### Ge2CO6 (C222): reaching a target minimum direct gap by varying the pressure

We vary the pressure for Ge2CO6 (C222). The goal is a minimum direct gap of 4.53 eV, within 0.01 eV. The calculations use r2SCAN in the unnamed code. Settings in between cannot be run. The allowed settings are 0, 2.5, 5 and 7.5 GPa.

We begin with 0 GPa. This gives 4.26 eV. The first run used the setting at one end of the range, and its result was too low. Only settings on one side of it are left. The next run uses 5 GPa. It gives 4.48 eV. The step went in the right direction. It was not large enough. At 7.5 GPa we get 4.53 eV. The value lies within the tolerance. We stop after three runs.